**The lattice parameter a of Ti2GeC (P6_3/mmc) as a function of pressure: locating a target value**

The aim here is to find the pressure at which the lattice parameter a of Ti2GeC (P6_3/mmc) comes to 2.9685 Å, within 0.0030 Å. Each step is an LDA calculation run in Quantum ESPRESSO. Since calculations could be done at 0, 3, 6, 9 and 12 GPa only, the question must be answered among these values.

The search opens with a run at 0 GPa, which gives 3.0308 Å. Because pressure usually shortens the lattice parameters and the current value is too high, the search moves to 3 GPa. The result there is 3.0138 Å. Drawing a straight line through the last two results, we expect the target near 11.0 GPa. We therefore run at 12 GPa, the closest available setting, and obtain 2.9689 Å. The result is therefore acceptable and no further runs are needed.